Using HSE06 in VASP 6.6.1, we will calculate the effective hole mass of 10 crystals that contain beryllium one by one until we find one at 0.227 mₑ, allowing a deviation of 0.010 mₑ.

Here is the minimum direct gap of every candidate, taken from earlier calculations:

| candidate | minimum direct gap (eV) |
|---|---|
| BeSe (NiAs type) | 3.33 |
| MgBeHg2Te4 (P3m1) | 0.99 |
| NaBeBi (P6_3/mmc) | 1.29 |
| ZnBeS2 (Pmc2_1) | 4.48 |
| BeTe (zinc blende) | 4.49 |
| BeSe (zinc blende) | 5.48 |
| BeO (P4_2/mnm) | 9.25 |
| MgBeCd2Te4 (P3m1) | 2.07 |
| Be4Te3Se (P-4m2) | 2.60 |
| MgZn2BeTe4 (P3m1) | 2.59 |

Earlier results for crystals that contain beryllium show that those with a larger minimum direct gap mostly have a larger effective hole mass. We can use this to guide the choice.

The first candidate is BeSe (NiAs type), and its effective hole mass comes out as 0.375 mₑ. Because the result is too high, we choose MgBeCd2Te4, whose minimum direct gap of 2.07 eV is smaller. Its result is 0.362 mₑ. The value lies above the target. A crystal with a smaller minimum direct gap is therefore next: MgBeHg2Te4, whose minimum direct gap is 0.99 eV. It gives 0.225 mₑ. That value is close enough to the target of 0.227 mₑ, and this crystal is the one the search was after. It took three runs.